Screening of crystals that contain selenium for a target minimum direct gap

The search concerns which of 12 crystals that contain selenium has a minimum direct gap of 0.49 eV to within 0.04 eV. Candidates are evaluated one by one using PBE+D3 in GPAW. The crystal structures were not relaxed in these calculations but taken from a prior relaxation with PBE+D3(BJ). For every candidate, the mean atomic mass is already available and is listed below.

<table>
<tr><th>candidate</th><th>mean atomic mass (u)</th></tr>
<tr><td>InSe (R3m)</td><td>97</td></tr>
<tr><td>Sb2TeSeS (R3m)</td><td>96</td></tr>
<tr><td>Ga4Se3S (P3m1)</td><td>68</td></tr>
<tr><td>Al4Te2SeS (P3m1)</td><td>59</td></tr>
<tr><td>ZnSe (P4/nmm)</td><td>72</td></tr>
<tr><td>GaInSeS (P-6m2)</td><td>74</td></tr>
<tr><td>SnSeS (Cm)</td><td>77</td></tr>
<tr><td>Ga3InSe4 (P3m1)</td><td>80</td></tr>
<tr><td>BiSbTe2Se (Cm)</td><td>133</td></tr>
<tr><td>BiSbTeSe2 (R3m)</td><td>123</td></tr>
<tr><td>Sb2Te2Se (R3m)</td><td>116</td></tr>
<tr><td>Ga4TeSe3 (P3m1)</td><td>80</td></tr>
</table>

Candidates are selected on the basis that, for crystals that contain selenium, earlier results mostly link a higher mean atomic mass with a smaller minimum direct gap.

The first candidate, Al4Te2SeS, yields a minimum direct gap of 1.31 eV. The result lies above the target, and the next candidate is therefore InSe, whose mean atomic mass is higher at 97 u. A value of 0.29 eV is obtained. The target is estimated at a mean atomic mass of about 90 u by a straight line through the last two points, and Sb2TeSeS, with 96 u, is the closest remaining choice. It gives 0.48 eV. This crystal is therefore the one sought, and the search was ended after three runs.